For W3MoSe8 (Pmm2), the biaxial strain in the (010) plane is varied until the band gap comes to 0.678 eV within 0.030 eV. Runs use tblite with GFN1-xTB. Only the settings 0, +1.5, +3 and +4.5 % are available for runs.

At +3 %, the first calculation gives 0.892 eV.

The result lies above the target, and a single run gives no direction. The run at +4.5 % gives 0.663 eV.

The target is met at +4.5 %, with 0.663 eV.

Interpolated setting for exactly 0.678 eV: about +4.40 %.